**Matching a set mean nearest-neighbour distance for BaCaW2O8 (I-4) by varying the pressure**

This entry records a search for the pressure that brings the mean nearest-neighbour distance of BaCaW2O8 (I-4) to 1.8966 Å, with a tolerance of 0.0020 Å. Each run uses r2SCAN in the unnamed plane-wave code. Calculations are available only at 0, 5, 10 and 15 GPa.

The first run, at 15 GPa, gives 1.8880 Å. At this stage the result is too low. It is known that pressure usually brings the atoms closer together, so the search moved to 5 GPa, which gave 1.9073 Å. The last two runs, joined by a straight line, reach the target at approximately 10.5 GPa. The next run is therefore at 10 GPa, which gives 1.8965 Å. As this is within the tolerance around the target, the search ends.